The target is a minimum direct gap of 1.106 eV for Mg3Cd3Te5Se (P3m1), within 0.010 eV. The corresponding biaxial strain in the (10-10) plane is located by a sequence of r2SCAN calculations in GPAW 26.7.0. Calculations can be carried out only at 0, +1.2, +2.4 and +3.6 %.

The first run, at 0 %, gives 1.199 eV. The search began at an extreme of the available settings. The value obtained there was too high, which leaves only settings on one side. Of these, +1.2 % is taken next and gives 1.099 eV. The target, 1.106 eV, is thus reached within the tolerance after two runs. Interpolation between the runs places the setting for exactly 1.106 eV at about +1.12 %.